## Locating the share of Sr replaced by Mg at which SrO (rock salt) attains a prescribed transverse speed of sound

For SrO (rock salt), the aim is to find the share of Sr replaced by Mg at which the transverse speed of sound comes to 3.893 km/s within 0.060 km/s. Calculations with PBEsol+D3(BJ), carried out in SIESTA, settle the matter. Only the settings 0, 25, 50 and 75 % are open to calculation, which means that the value in question has to be located within this fixed set.

Starting at 50 %, one obtains 4.282 km/s.
Being too high, this calls for a change of setting, but its direction cannot be told from one run. A second run at 75 % gives 4.845 km/s.
A linear estimate from the last two results places the target at about 33 %, so the next run is made at 25 %, the closest setting available, and gives 3.864 km/s.
That is close enough to 3.893 km/s, so no further run is needed.